### Finding the pressure that gives AlCuO2 (R-3m) the wanted change in volume per atom

The aim here is to find the pressure at which the change in volume per atom of AlCuO2 (R-3m) reaches -2.20 %, within 0.30 %. The calculations use rigid-ion Morse in LAMMPS. Calculations were possible only at 4, 8, 12 and 16 GPa.

At 8 GPa, the first calculation gives -4.12 %. Since the value is too low and one run leaves the direction open, we add a run at 4 GPa, giving -2.18 %. With this result inside the tolerance, we can stop the search. Interpolation between the runs puts the point of exactly -2.20 % at about 4.04 GPa.